At which biaxial strain in the (0001) plane does the density of Si3Ge2Sn2C3 (R3m) come to 4.863 g/cm³, within 0.020 g/cm³? Calculations with PBEsol, carried out in VASP 6.6.1, are used to answer this. Only the settings -2, -1, 0, +1 and +2 % are available for the runs.

At 0 %, the first calculation yields 5.028 g/cm³.

The current value is too high. It is known that stretching a crystal usually lowers its density, so the search continues with +1 %, which yields 4.949 g/cm³.

The straight line through the two most recent results meets the target at roughly +2.1 %. At +2 %, the nearest setting available, the result is 4.870 g/cm³.

The result agrees with the target of 4.863 g/cm³ within the tolerance, so the search is complete after three runs.

For reference, all runs are collected in the following table in the sequence in which they were made.

| strain (%) | density (g/cm³) |
|---|---|
| 0 | 5.028 |
| 1 | 4.949 |
| 2 | 4.870 |